**Matching a target Young's modulus among crystals that contain strontium**

To find which of 11 crystals that contain strontium came to a Young's modulus of 100 GPa, within 5 GPa, candidates were calculated singly in SevenNet with SevenNet-0. Values of formation energy from earlier calculations were available for all candidates and are given below.

```
candidate             formation energy (eV/atom)
Sr4TaRhO8 (C2/m)                         -2.5859
SrCaRu2O6 (Imm2)                         -1.8020
Sr2ScNbO6 (P4/mmm)                       -3.0663
Rb2SrSnBr6 (P2_1/c)                      -1.7213
Ba3Sr2CaO6 (P-62m)                       -2.5837
BaSrZrTiO6 (Pmmm)                        -3.1861
Sr4IrRuO8 (C2/m)                         -2.0367
Sr2Ti2P2OF2 (I4/mmm)                     -2.4152
BaSrIrO4 (I4mm)                          -1.9282
Sr2TiPbO6 (Fm-3m)                        -2.4010
Sr3ZrRuO7 (I4mm)                         -2.5487
```

For crystals that contain strontium, earlier results indicated that the Young's modulus was mostly lower where the formation energy was higher. This rule guided the search.

1. The first candidate was BaSrZrTiO6, whose Young's modulus came out as 216 GPa.
2. To bring the value down, Sr4IrRuO8 was calculated next, its formation energy being -2.0367 eV/atom and thus higher. The result was 108 GPa.
3. Taking a linear estimate through the two latest results, the target corresponded to a formation energy of about -1.9516 eV/atom. BaSrIrO4 came nearest with -1.9282 eV/atom and gave 99 GPa.

The crystal therefore met the requirement, and the search stopped here.